**Screening crystals of space group P4/mmm that contain oxygen by density**

Which of 13 crystals of space group P4/mmm that contain oxygen has a density of 5.1 g/cm³, within 0.1 g/cm³? The density is calculated with SevenNet-0 in SevenNet 0.13.0, one candidate at a time. Each candidate's mean atomic mass, known beforehand, is given below.

```
candidate   mean atomic mass (u)
Ba2TaAlO6                     58
Ca2TaBiO6                     57
Ti2SnPbO6                     52
BaTi3O6                       38
Ba3Zr2HfO9                    61
ZrTaPb2O6                     78
TiGe2SnO6                     41
BaSrTiRuO6                    47
NbAlPb2O6                     63
TiSn3O6                       50
SrSnSO2                       54
Sr2SO                         56
Sr2TiSnO6                     44
```

Earlier results for crystals of space group P4/mmm that contain oxygen suggest that a higher mean atomic mass usually comes with a higher density. The search uses this. Starting with Ca2TaBiO6 gives 6.2 g/cm³. Since the value is too high, TiSn3O6 is tried next for its lower mean atomic mass of 50 u. It gives 6.3 g/cm³. The result for TiSn3O6 moved away from the target, against the rule of thumb. So the mean atomic mass is not all that counts. The search continues. Since the value is too high, BaTi3O6 is tried next for its lower mean atomic mass of 38 u. It gives 5.2 g/cm³. A match. Search finished after three runs.